Solution: choosing one of the crystals that contain aluminium by its band gap

The task is to pick from 17 crystals that contain aluminium one whose band gap is 3.061 eV, to within 0.200 eV. I run G0W0@PBE calculations in VASP for one candidate after another. The structures used here had already been relaxed with LDA. Known in advance is the mean atomic mass of each candidate, as follows.

<table>
<tr><th>candidate</th><th>structure</th><th>mean atomic mass (u)</th></tr>
<tr><td>Al4GaInN6</td><td>P3m1</td><td>31.38</td></tr>
<tr><td>YAl3O6</td><td>R3</td><td>26.58</td></tr>
<tr><td>ScAlN2</td><td>P-6m2</td><td>24.99</td></tr>
<tr><td>Sc2Al3GaN6</td><td>P3m1</td><td>27.05</td></tr>
<tr><td>Al2SbAs</td><td>R3m</td><td>62.66</td></tr>
<tr><td>ScAlO3</td><td>R-3</td><td>23.99</td></tr>
<tr><td>ScAlGa2In2N6</td><td>P1</td><td>43.76</td></tr>
<tr><td>ScAlO3</td><td>R32</td><td>23.99</td></tr>
<tr><td>Al3AsP2</td><td>P3m1</td><td>36.30</td></tr>
<tr><td>AlBP2</td><td>P-4m2</td><td>24.93</td></tr>
<tr><td>Al3GaSb4</td><td>P-4m2</td><td>79.71</td></tr>
<tr><td>AlInO3</td><td>R3c</td><td>37.96</td></tr>
<tr><td>Al2GaAsP2</td><td>P3m1</td><td>43.43</td></tr>
<tr><td>ScAlGa2S6</td><td>R3</td><td>40.37</td></tr>
<tr><td>Sc3AlN4</td><td>Cmmm</td><td>27.23</td></tr>
<tr><td>ScAl4GaN6</td><td>P3m1</td><td>25.55</td></tr>
<tr><td>AlGa2InAs4</td><td>Cm</td><td>72.62</td></tr>
</table>

Among crystals that contain aluminium, a higher mean atomic mass has mostly gone with a smaller band gap in earlier results, and this guides my choice.

I start with ScAlGa2S6, whose band gap comes out as 2.017 eV.

To bring the value up I need a lower mean atomic mass, so I calculate Al4GaInN6 (31.38 u) and find 2.761 eV.

The straight line through the last two results crosses the target at a mean atomic mass of about 27.76 u. I therefore calculate Sc3AlN4 (27.23 u), which gives 0.984 eV.

The result for Sc3AlN4 moved away from the target, against the rule of thumb. So the mean atomic mass is not all that counts, and I continue the search. Since that falls short, I pick ScAlO3 (R-3), with the lower mean atomic mass of 23.99 u. Its result is 7.165 eV.

The value is too high, so the next candidate is Sc2Al3GaN6, with a higher mean atomic mass of 27.05 u. It yields 2.348 eV.

Too low. I move to a lower mean atomic mass and choose ScAlN2 (24.99 u), which gives 3.003 eV.

The result is within the tolerance, so this is the crystal I wanted.